This search looks for the strain along [110] under uniaxial stress that brings the minimum optical phonon frequency of TiAl (P4/mmm) to 266 cm⁻¹ (tolerance 1 cm⁻¹). Calculations use LDA in SIESTA. The available settings are limited to 0, +0.75, +1.5 and +2.25 %, and the answer must be sought among these.

At 0 % the first run comes out at 273 cm⁻¹. Since the first run already used an extreme setting and its value was too high, the search can only move one way. +1.5 % is next and gives 266 cm⁻¹. Close enough to 266 cm⁻¹, so we're done.